# The band gap of crystals of space group Pmm2 and a search for a target value

Using r2SCAN in the unnamed code, I calculate the band gap of one candidate at a time until one of 11 crystals of space group Pmm2 reaches 4.40 eV, within 0.10 eV.

Earlier calculations give the volume per atom of each candidate, listed in the table below.

```
candidate  volume per atom (Å³)
Ga3BAs4                    20.2
ZrSi3O8                     9.7
HfTi3O8                    11.1
Ga4SbP3                    22.2
HfSi3O8                     9.7
GaIn3P4                    24.3
B4As3N                     11.6
GeSn3O8                    11.3
Ti3SiO8                    10.8
BaZrO3                     14.9
TiSi3O8                    10.3
```

Earlier results for crystals of space group Pmm2 show that those with a larger volume per atom mostly have a smaller band gap. I use this to guide my choice.

1. The first candidate is GaIn3P4. Its band gap comes out as 1.18 eV.
2. The result lies below the target. Next I take BaZrO3, with a smaller volume per atom of 14.9 Å³, and obtain 3.71 eV.
3. Fitting a straight line through the two latest results, I estimate a volume per atom of about 12.3 Å³. No remaining crystal is closer than B4As3N, with 11.6 Å³, which gives 0.35 eV.
4. The result for B4As3N moved away from the target, against the rule of thumb, so the volume per atom is not all that counts. I carry on with the search. To bring the value up, I go to a crystal with a smaller volume per atom: ZrSi3O8 (9.7 Å³). It gives 4.43 eV.

With this crystal I have found the one with 4.40 eV, after four runs in all.